Finding the biaxial strain in the (001) plane at which In6TeSe4S (Cm) reaches the wanted band gap

To see where the band gap of In6TeSe4S (Cm) comes to 0.759 eV within 0.020 eV, I varied the biaxial strain in the (001) plane and calculated each case with PBEsol+D3(BJ) in VASP. The structures themselves come from an earlier relaxation with PBE+D3(BJ). Runs are possible only at -3.6, -2.4, -1.2 and 0 %.

The first calculation was at 0 %. It came out at 0.577 eV. The value from my first run was too low, and that run had used the last setting available in that direction. That left one side only, so I tried -2.4 % and got 0.890 eV. Following a straight line through the last two results, I expected the target near -1.4 %. So I tried -1.2 %, the nearest setting, and got 0.771 eV. That falls within the tolerance, so I did not need further runs. It took three runs in all.